The aim is to find the shear strain between [11-20] and [0001] that brings the mean nearest-neighbour distance of ScGaIn2O6 (R3) to 2.029 Å with a tolerance of 0.001 Å. Calculations are carried out at the PBEsol level in VASP 6.6.1. No settings other than 0, +1.8, +3.6 and +5.4 % were included in the calculations.

Starting at 0 %, we obtain 2.032 Å.

With the extreme setting yielding an excessive value in the first run, the remaining candidates all lie on a single side. The subsequent calculation at +1.8 % returns 2.029 Å. This value meets the target within the tolerance, and no further calculations are required.